## Finding a crystal with a chosen minimum direct gap among crystals of space group P2/m that contain sulfur

This search covers 9 crystals of space group P2/m that contain sulfur. The target is a minimum direct gap of 0.86 eV, within 0.02 eV, calculated with optB88-vdW in SIESTA 5.4.2 for one candidate at a time.

The table below lists the mean nearest-neighbour distance for each candidate, taken from earlier calculations.

| candidate | mean nearest-neighbour distance (Å) |
|---|---|
| ZrSeS | 2.6205 |
| GaCdS2Cl | 2.5176 |
| HfPtS4 | 2.4749 |
| ZrHfS4 | 2.5596 |
| ZnGaS2Cl | 2.4253 |
| SnSeS | 2.6982 |
| Pb4TeSeS2 | 3.0602 |
| PtSnS4 | 2.4671 |
| HfSeS | 2.5968 |

Earlier results for crystals of space group P2/m that contain sulfur show that those with a larger mean nearest-neighbour distance mostly have a smaller minimum direct gap. This guides the choice of candidates. For the first candidate, SnSeS, the minimum direct gap is found to be 0.53 eV. Since the result is too low, ZnGaS2Cl is chosen next for its smaller mean nearest-neighbour distance of 2.4253 Å. The result is 0.95 eV. The last two results, joined by a straight line, point to a mean nearest-neighbour distance near 2.4838 Å. The closest remaining candidate, HfPtS4 (2.4749 Å), gives 0.85 eV. This lies within the tolerance of the target, and the crystal is the one looked for. The search ends after three runs.